The task: find one of 11 crystals of two elements whose volume per atom is 13.0 Å³, within 0.7 Å³. We calculate candidates one by one with HSEsol in VASP 6.6.1. The mean atomic mass needs no new calculation. The table shows it for each candidate.

```
candidate           mean atomic mass (u)
GaAs (zinc blende)                  72.3
GaSb (zinc blende)                  95.7
AlPt (CsCl type)                   111.0
BeTe (zinc blende)                  68.3
SiC (zinc blende)                   20.0
ZnS (zinc blende)                   48.7
BN (zinc blende)                    12.4
SnTe (rock salt)                   123.2
CdO (rock salt)                     64.2
HgSe (zinc blende)                 139.8
BAs (zinc blende)                   42.9
```

The choice follows a trend from earlier results for crystals of two elements: a higher mean atomic mass mostly comes with a larger volume per atom.

First we calculate GaAs. We get 22.3 Å³.

Too high. SiC has a lower mean atomic mass, 20.0 u. Its result is 10.2 Å³.

A straight line through the two latest results points to a mean atomic mass near 32.1 u. The remaining candidate closest to this is BAs (42.9 u). The calculation yields 13.4 Å³.

That matches the target of 13.0 Å³, and we stop here after three runs.